### Searching crystals that contain lead for a target minimum direct gap

A minimum direct gap of 1.713 eV is wanted, within 0.090 eV. The candidates are 14 crystals that contain lead. Each is calculated in turn, with LDA in Quantum ESPRESSO 7.5. Values of formation energy from earlier calculations are available for all candidates. They are shown here.

```
candidate           structure  formation energy (eV/atom)
CdPbS2                    R3m                      −0.472
CdPbTe2                   R3m                      −0.176
Ba2HfPbO6              P4/mmm                      −2.883
PbO                  wurtzite                      −1.120
KLiPb2Cl6              P4/mmm                      −1.347
Ba4Zr3PbO12             Im-3m                      −3.275
NaZrNbPbO6              F-43m                      −2.782
SnPbO3       cubic perovskite                      −1.664
BaZr2PbO6              P4/mmm                      −3.215
CdPbSe2                   R3m                      −0.352
CsPbBr3                  Pnma                      −1.563
ZrTiPb2O6                I4mm                      −2.723
Pb4Te3Se                P-43m                      −0.089
CsPbCl3                  Pnma                      −1.693
```

It has been found for crystals that contain lead that, where the formation energy is higher, the minimum direct gap is mostly smaller. This guides the search. The search begins with SnPbO3. It gives 2.789 eV. Too high a value is found. Next comes CdPbTe2, whose formation energy is higher, at −0.176 eV/atom. The result is 1.280 eV. A linear estimate points to a formation energy of about −0.603 eV/atom. Among the remaining crystals, CdPbS2 is closest (−0.472 eV/atom). For it, 1.670 eV is found. The target of 1.713 eV is met by this crystal. The search stops here.